A chosen lattice parameter a for Ru (hcp), reached by varying the pressure

The target for Ru (hcp) is a lattice parameter a of 2.7176 Å, within 0.0020 Å. The setting to find is the pressure, and SevenNet-0 calculations in SevenNet are used for it. Only a fixed set of settings can be run here: 0, 2.5, 5, 7.5 and 10 GPa.

The search begins at 10 GPa, with a result of 2.7020 Å. We are too low at the moment. Since pressure usually shortens the lattice parameters, 7.5 GPa is the sensible next step. It comes out at 2.7095 Å. The linear estimate from the last two runs is about 4.8 GPa. The closest available setting is 5 GPa, and it gives 2.7182 Å. That matches 2.7176 Å within the tolerance, so no more runs are needed.